**Search among crystals that contain indium for a target Debye temperature**

Target: Debye temperature of 699 K (tolerance 10 K). Candidates: 10 crystals that contain indium. Method: PET-OMAD-S, UPET, one candidate per run. Values of the volume per atom, known from earlier calculations, are:

```
candidate     structure  volume per atom (Å³)
Sc2AlInN4          C2/m                  10.8
Al2GaInSb2P2         Cm                  25.5
InBSbN              R3m                  17.0
InTe               Immm                  29.0
Al2In2SbAs3         R3m                  27.1
LiIn2Ru         Heusler                  16.6
Sc6AlInN8         P-42m                  13.8
In2HgTe4            I-4                  34.3
Na2LiInP2         P-4m2                  20.3
In4BiP3           I-42m                  28.0
```

The choice of the next candidate follows a trend seen in earlier results for crystals that contain indium: a larger volume per atom mostly comes with a lower Debye temperature.

The search starts with InTe, which gives 190 K.

This is too low, so a crystal with a smaller volume per atom is next: Sc6AlInN8, with 13.8 Å³. It gives 484 K.

The result falls short of the target. The next choice, Sc2AlInN4, has a smaller volume per atom of 10.8 Å³ and gives 696 K.

This is the crystal being searched for, and the search ends.